Which of 8 crystals that contain lanthanum has a Fermi velocity of 2.914 ×10⁵ m/s, within 0.040 ×10⁵ m/s? The Fermi velocity is calculated for one candidate at a time with WC in Quantum ESPRESSO 7.5. The table below gives the known mean atomic mass for every candidate.

```
candidate         mean atomic mass (u)
LaAg2 (P6/mmm)                  118.22
LaCu2 (P6/mmm)                   88.67
LaGa2 (P6/mmm)                   92.79
LaNiC2 (Amm2)                    55.41
LaMg (CsCl type)                 81.61
LaAu2 (P6/mmm)                  177.62
LaAg (CsCl type)                123.39
LaZn (CsCl type)                102.14
```

The selection is guided by a trend seen in earlier results for crystals that contain lanthanum: those with a higher mean atomic mass tend to have a higher Fermi velocity.

For the first candidate, LaMg, the Fermi velocity comes out as 3.668 ×10⁵ m/s. The value lies above the target. Moving to a lower mean atomic mass, the next choice is LaNiC2 (mean atomic mass: 55.41 u), with the result 2.898 ×10⁵ m/s. Since the value is sufficiently close to the target of 2.914 ×10⁵ m/s, this is the crystal that was being looked for. The search required two runs.